For BaSn2PbO6 (Pmm2) we ask which biaxial strain in the (010) plane gives a band gap of 2.6 eV within 0.1 eV. The answer comes from a series of r2SCAN calculations carried out in VASP. Keep in mind that runs are possible only at -4.5, -3, -1.5 and 0 %.

The starting run at -3 % comes out at 2.3 eV. We are below the target and need a second point to find the direction. At -4.5 % the result is 2.5 eV. This matches the target of 2.6 eV within the tolerance, so the search stops after two runs.